# Searching crystals of four elements for a target formation energy

Task: find which of 9 crystals of four elements has a formation energy of -0.4843 eV/atom within 0.1000 eV/atom, calculating the formation energy with LDA in VASP 6.6.1 for one candidate at a time. The table lists the volume per atom of every candidate, as known from earlier calculations.

```
candidate   structure  volume per atom (Å³)
Ga2InBSb4        P3m1                  26.5
Ca2CuCl2O2     I4/mmm                  14.9
Na3TaSb2O9      P-3m1                  11.9
Sr2HfSnO6      P4/mmm                  13.2
Ti2WMoO8           Cm                  11.8
VMoTe2S2        P-6m2                  19.3
ScFe2BiO6          R3                  10.6
YScInN3          C2/m                  12.5
In4TeSe2S        P3m1                  28.5
```

For crystals of four elements, earlier results link a larger volume per atom mostly to a higher formation energy. The next candidate is picked accordingly. For Sr2HfSnO6, tried first, the formation energy comes out at -3.1954 eV/atom. Too low, hence In4TeSe2S, with volume per atom 28.5 Å³, which is larger. It gives -0.4333 eV/atom. This matches -0.4843 eV/atom within the tolerance, so this crystal is the one looked for.